**Locating a crystal with a specified Young's modulus among crystals of space group P31m that contain phosphorus**

Among 9 crystals of space group P31m that contain phosphorus, we look for one whose Young's modulus lies within 8.0 GPa of 118.1 GPa. The calculations use UPET 0.3.1 at the PET-MAD-S 1.6 level, one candidate at a time.

The candidates and their volume per atom, as found in earlier calculations, are as follows.

\begin{tabular}{lr}
\hline
candidate & volume per atom (Å³) \\
\hline
Al3Ga2InP6 & 21.231 \\
B6P5N & 10.625 \\
GaIn2B3P3N3 & 13.146 \\
Al5GaP6 & 20.542 \\
Al2Ga3InP3N3 & 15.848 \\
GaB5P6 & 12.877 \\
Al6Sb2As3P & 24.574 \\
Al6P5N & 18.467 \\
Al6Sb3As2P & 25.723 \\
\hline
\end{tabular}

The choice of candidate is guided by earlier results for crystals of space group P31m that contain phosphorus: in these, the volume per atom and Young's modulus mostly move in opposite directions, so a larger volume per atom points to a lower Young's modulus. We begin with Al6Sb2As3P, which gives 91.0 GPa. Too low. The next choice is Al3Ga2InP6, whose volume per atom of 21.231 Å³ is smaller, and it yields 113.1 GPa. As this falls within the tolerance, the search ends with this crystal after two runs.